**Searching crystals of four elements for a chosen Young's modulus**

We looked among 10 crystals of four elements for one whose Young's modulus came to 130 GPa, within 9 GPa, calculating one candidate after another with MACE-MPA-0 in MACE. Below are the candidates together with their volume per atom, as found in earlier calculations.

| candidate | volume per atom (Å³) |
|---|---|
| K2Si2Pb2O7 (P-3) | 17.4 |
| Al5InAs2P4 (Cm) | 22.4 |
| ZrSi2GeO8 (Cmm2) | 9.6 |
| AlIn4SbP4 (Cm) | 26.9 |
| YScTa2O8 (C2) | 12.0 |
| LaAlPt2Si (P4/nmm) | 19.2 |
| MnZnAlCu (P4mm) | 13.2 |
| Y5ScAs3Te3 (Cm) | 26.4 |
| In4PIO4 (C2/m) | 19.6 |
| AlGaB2O6 (R32) | 8.6 |

Among crystals of four elements, a larger volume per atom had mostly gone together with a lower Young's modulus in earlier results. The search made use of this.

The calculation for YScTa2O8, the first candidate, gave 151 GPa.

Too high, and the search moved to a larger volume per atom, choosing MnZnAlCu (13.2 Å³), which gave 135 GPa.

That was close enough to 130 GPa, so this crystal was the one the search had been looking for. It took two runs.